### Searching crystals of space group I-42d for a target elastic constant C12

To find which of 13 crystals of space group I-42d reaches an elastic constant C12 of 140 GPa within 3 GPa, the candidates are calculated one after another with VASP 6.6.1 at the r2SCAN level. The mean nearest-neighbour distance of each candidate is known from earlier calculations and is listed in the following table.

| candidate | mean nearest-neighbour distance (Å) |
|---|---|
| Cd2TeSe | 2.7105 |
| Ga2SiSe | 2.4278 |
| CuAsN2 | 1.8828 |
| SiTe2 | 2.5285 |
| GaAuTe2 | 2.6748 |
| MgSiAs2 | 2.4237 |
| CdSnAs2 | 2.6344 |
| AlAgTe2 | 2.6746 |
| AlCuTe2 | 2.5965 |
| MgTiN2 | 1.9695 |
| BeSnSb2 | 2.5606 |
| CuSbN2 | 2.0432 |
| InCuSe2 | 2.4725 |

For crystals of space group I-42d, earlier results show that the mean nearest-neighbour distance and the elastic constant C12 mostly move in opposite directions, with a larger mean nearest-neighbour distance usually coinciding with a lower elastic constant C12, and the search made use of this. The first candidate is GaAuTe2, whose elastic constant C12 comes out as 45 GPa. Since the target is undershot, the next candidate is CuSbN2, whose mean nearest-neighbour distance is smaller at 2.0432 Å, and it returns 121 GPa. A straight line through the last two results puts the target at a mean nearest-neighbour distance of about 1.8853 Å. Of the remaining candidates, CuAsN2 comes nearest with 1.8828 Å, and it gives 139 GPa. As this result meets the target within the tolerance, this crystal is the one being looked for, and the search was complete after three runs.